Out of 15 crystals that contain chromium, I wanted one whose density came to 5.356 g/cm³ within 0.300 g/cm³. I ran MACE-MPA-0 calculations in MACE, one candidate after another. The mean atomic mass of each candidate was already known and is listed below.

| candidate | mean atomic mass (u) |
|---|---|
| HfCrCN (Cm) | 64.1 |
| CrMo5Si2 (P-4m2) | 73.5 |
| CrAl5 (P6_322) | 31.2 |
| Ti2Cr2AlN3 (P6_3mc) | 33.6 |
| CrCuS2 (R-3m) | 44.9 |
| Ta5CrC6 (Cmmm) | 85.7 |
| HfCr2N3 (I4/mmm) | 54.1 |
| TiV3Cr8 (P-4m2) | 51.4 |
| Cr2AlWN4 (P3m1) | 46.4 |
| Cr2Te3 (R-3) | 97.4 |
| MnCr3Si4 (R3) | 40.4 |
| TiCrSi2 (Imm2) | 39.0 |
| Cr6IrRuN2 (P4/mmm) | 63.3 |
| ZrCrN2 (R-3m) | 42.8 |
| Nb4CrN5 (P-6m2) | 49.4 |

I relied on a trend seen in earlier results for crystals that contain chromium: a higher mean atomic mass mostly came with a higher density.

The first candidate was TiV3Cr8, and its density came out as 6.655 g/cm³. That was too high, so I took a crystal with a lower mean atomic mass next: ZrCrN2, with a mean atomic mass of 42.8 u. It gave 6.890 g/cm³. The step to ZrCrN2 led away from the target, against expectation, so the mean atomic mass did not tell the whole story. The search continued. Since the value was too high, I went for CrAl5, with a lower mean atomic mass of 31.2 u. It came out at 3.527 g/cm³. From a linear estimate based on the last two results, the target corresponded to a mean atomic mass of roughly 37.5 u. The closest remaining candidate was TiCrSi2, at 39.0 u, which gave 4.946 g/cm³. Joining the last two results with a straight line gave about 41.3 u for the mean atomic mass needed. I picked MnCr3Si4 (40.4 u), the nearest one left, and got 5.406 g/cm³. Since that was close enough to 5.356 g/cm³, this crystal was the one sought.